Question: which of the 11 crystals of space group Cm has a Young's modulus of 283.45 GPa, within 3.00 GPa? The Young's modulus is calculated with PET-OMAD-S in UPET, one candidate at a time.

Values of mean nearest-neighbour distance from earlier calculations are as follows.

```
candidate,mean nearest-neighbour distance (Å)
Si9Ge2Sn,2.37
Ti4Mo4C5,2.08
Cu2HgGeTeSeS2,2.37
In3B3As2P4,2.12
Al3Ga2SbAs2P2,2.42
Zn2Cd3Se2S3,2.43
AlGaInAs3,2.48
In5AsP2N2,2.30
CdHg2Se3,2.64
GaIn4BP6,2.33
Mg6Te3Se2S,2.59
```

Earlier results for crystals of space group Cm show that those with a larger mean nearest-neighbour distance mostly have a lower Young's modulus. This guides the choice among the candidates.

Run 1, GaIn4BP6: 95.30 GPa.

Below the target, so the choice moves to a smaller mean nearest-neighbour distance. Ti4Mo4C5 (2.08 Å) gives 283.28 GPa.

This meets the target of 283.45 GPa, so the search ends with this crystal.